Among 11 crystals that contain tellurium, a crystal with a band gap of 0.335 eV, within 0.030 eV, was sought. The band gap was calculated for one candidate at a time with HSE03 in VASP. Structural relaxation was carried out beforehand with PBE+D3(BJ).

The candidates and their known values of mean atomic mass are given in the table below.

| candidate | mean atomic mass (u) |
|---|---|
| Sb2Te3 (R-3m) | 125.3 |
| MnBiSbTe4 (R3m) | 128.0 |
| Bi4Sb4Te5SeS6 (Pm) | 111.6 |
| Sb10Te3 (R-3m) | 123.1 |
| BiSbTeSe2 (R3m) | 123.3 |
| Bi6Sb2Te10SeS (P1) | 144.2 |
| Bi2Sb2Te3S3 (R3m) | 114.0 |
| Ga2TeSe (R3m) | 86.5 |
| Bi4Sb4TeSe5S6 (Pm) | 101.9 |
| VReTeS3 (Pmn2_1) | 76.8 |
| Ga3InTeSe3 (P3m1) | 86.1 |

Among crystals that contain tellurium, a higher mean atomic mass has mostly gone with a smaller band gap in earlier results, and the selection was made accordingly.

The search starts with Bi2Sb2Te3S3, which gives 0.628 eV. Too high. Moving to a higher mean atomic mass, the next candidate is MnBiSbTe4 (128.0 u), which yields 0.345 eV. This crystal meets the criterion, and the search stops here.